Using LDA in SIESTA 5.4.2, I calculate the mean nearest-neighbour distance of 16 crystals of space group R-3c one at a time until one gives 2.38 Å within 0.04 Å. I already have the mean atomic mass for every candidate, as listed here.

```
candidate  mean atomic mass (u)
Al2O3                        20
ScInO3                       42
LiBiO3                       53
CdGeO3                       47
AlH3                          8
Sc2O3                        28
Al5Co                        32
Ga2O3                        37
SO3                          20
Y2O3                         45
AlInSe3                      76
GaCl3                        44
IrTe6Cl3                    106
In2O3                        56
Al2S3                        30
Zr3O                         72
```

Earlier results for crystals of space group R-3c show that those with a higher mean atomic mass mostly have a larger mean nearest-neighbour distance. I used this to choose among the candidates. For Al5Co, the first candidate, I get 2.65 Å. Too high, so next comes AlH3 with a lower mean atomic mass of 8 u, giving 1.73 Å. The last two results, joined by a straight line, suggest a mean atomic mass of about 25 u. I take Sc2O3 (28 u) as the nearest candidate left and get 2.04 Å. To bring the value up, I pick Al2S3, with a higher mean atomic mass (30 u), and get 2.36 Å. The search ends with Al2S3, which gives 2.36 Å, after four runs.